Searching among crystals of three elements for a target minimum direct gap

For a set of 11 crystals of three elements, the task is to find one with a minimum direct gap of 2.743 eV, within 0.100 eV. Candidates are calculated one by one with PBE in SIESTA 5.4.2.

For each candidate, the formation energy was already available from earlier calculations:

| candidate | structure | formation energy (eV/atom) |
|---|---|---|
| SiGeO4 | P2_12_12 | -2.03 |
| HgCdTe2 | P3m1 | -0.32 |
| ScGaO3 | Pnma | -2.67 |
| Rb2Sn2O3 | R-3m | -1.43 |
| ZnCd3Se4 | P2_1 | -0.60 |
| GaInN2 | P4/nmm | 0.08 |
| Mn2SO | R-3m | -1.02 |
| Y2ZrO5 | C2/c | -3.57 |
| In5AsP4 | I-4m2 | -0.24 |
| InBN2 | Pmmn | -0.11 |
| Si2PbN4 | I-42d | -0.31 |

Among crystals of three elements, a higher formation energy has mostly come with a smaller minimum direct gap in earlier results. The search used this to decide which candidate to try.

We start with Rb2Sn2O3, which gives a minimum direct gap of 1.302 eV.

The value lies below the target. The next candidate, ScGaO3, has a lower formation energy of -2.67 eV/atom and gives 3.849 eV.

The last two results give a linear estimate of about -2.13 eV/atom for the formation energy. Among the candidates left, SiGeO4 is closest with -2.03 eV/atom, and its result is 2.783 eV.

This crystal is therefore the one the search was looking for.